The aim was an effective hole mass of 1.270 mₑ for Si3GeO8 (Cmmm), with a tolerance of 0.006 mₑ, reached by varying the biaxial strain in the (001) plane. All runs were done in VASP 6.6.1 at the TPSS level. Runs were available for -1.6, -0.8, 0, +0.8 and +1.6 %, and only for these.

The search began at 0 %, which gave 1.254 mₑ. The value was below the target. With one run only the direction was unknown, so -1.6 % was tried next, giving 1.200 mₑ.

A linear estimate from the last two runs put the target at about +0.47 %. The run was made at +0.8 %, the closest setting available, and gave 1.283 mₑ. For the target of 1.270 mₑ, the search stopped at the neighbouring settings 0 % and +0.8 %, whose results lay on opposite sides of it and outside the tolerance. Of these, +0.8 % came closer, with 1.283 mₑ. A straight-line estimate between the two gave about +0.44 %.